### Search among crystals of three elements for a given bulk modulus

One candidate at a time, PBEsol calculations in VASP give the bulk modulus of 14 crystals of three elements, until one reaches 183.1 GPa within 7.0 GPa. Each candidate's volume per atom, as obtained in earlier calculations, is given in the table.

```
candidate     structure  volume per atom (Å³)
MgSnN2             R-3m                  11.2
Be2HgS3            P3m1                  17.4
YAgS2              R-3m                  20.3
InCuSe2            P3m1                  24.1
YOs2Si2          I4/mmm                  16.4
AlCuAu2           I-4m2                  14.9
MnPtP      half-Heusler                  16.1
ScNbSi2          Pmn2_1                  16.1
SrAl2Te4           I422                  32.0
ZrInN2           P4/mmm                  12.5
ScNbO4             P2/c                  11.5
Ta2NbC3          I4/mmm                  11.0
K4HgP2             R-3m                  34.9
SrZn2As2          P-3m1                  21.9
```

The choice is guided by earlier results for crystals of three elements: where the volume per atom is larger, the bulk modulus is mostly lower.

The first candidate is K4HgP2, with a bulk modulus of 18.0 GPa. This is too low, so a crystal with a smaller volume per atom is next: YAgS2, at 20.3 Å³. It gives 77.9 GPa. The value is below the target. A candidate with a smaller volume per atom, Ta2NbC3 at 11.0 Å³, gives 336.5 GPa. The last two results, joined by a straight line, point to a volume per atom of about 16.5 Å³. The nearest candidate left is YOs2Si2 (16.4 Å³), which gives 184.1 GPa. With the target of 183.1 GPa met within tolerance, this crystal ends the search. In total, four runs were made.